We searched 12 silicon-doped crystals that contain tellurium for a change in volume per atom of −0.50 % within 0.04 %, calculating one candidate at a time with rVV10 in the unnamed code. Earlier calculations give the distance to the site's neighbours of each candidate:

| candidate | crystal structure | defect | mean distance to neighbours (Å) |
|---|---|---|---|
| Bi4Te3Se3 | Cm | Si-doped, cell of 30 atoms | 2.99 |
| GaGe2SbTe4Se | P3m1 | Si-doped, cell of 36 atoms | 3.02 |
| Bi2Te2S | R-3m | Si-doped, cell of 35 atoms | 2.99 |
| GeBi2Te4 | R-3m | Si-doped, cell of 28 atoms | 3.08 |
| Ga4Te3S | Cm | Si-doped, cell of 32 atoms | 2.57 |
| Sb4Te3Se3 | C2/m | Si-doped, cell of 30 atoms | 2.94 |
| As2Te3 | R-3m | Si-doped, cell of 35 atoms | 2.91 |
| Sb2Te2Se | R-3m | Si-doped, cell of 35 atoms | 2.73 |
| BiSb5Te6Se3 | Cm | Si-doped, cell of 30 atoms | 2.96 |
| Ge2Sb2Te5 | P-3m1 | Si-doped, cell of 36 atoms | 3.05 |
| Al2GaTe3 | C2/m | Si-doped, cell of 36 atoms | 2.60 |
| GeSb4Te7 | P-3m1 | Si-doped, cell of 48 atoms | 3.06 |

Among silicon-doped crystals that contain tellurium, a larger distance to the site's neighbours has mostly gone with a smaller change in volume per atom in earlier results. The choice follows this.

The search begins with Si-doped As2Te3, at −0.55 %. Since the value is too low, we pick Si-doped Sb2Te2Se with its smaller distance to the site's neighbours (2.73 Å) and obtain −1.48 %. Contrary to the rule of thumb, Si-doped Sb2Te2Se moved the result away from the target. The distance to the site's neighbours alone does not decide, and the search continues. Since the value is too low, we pick Si-doped Ga4Te3S with its smaller distance to the site's neighbours (2.57 Å) and obtain −0.09 %. By a straight line through the last two results, the target lies at a distance to the site's neighbours of about 2.62 Å. The closest remaining crystal, Si-doped Al2GaTe3 (2.60 Å), gives −0.50 %. That matches −0.50 % within tolerance, and this crystal is the one looked for, found after four runs.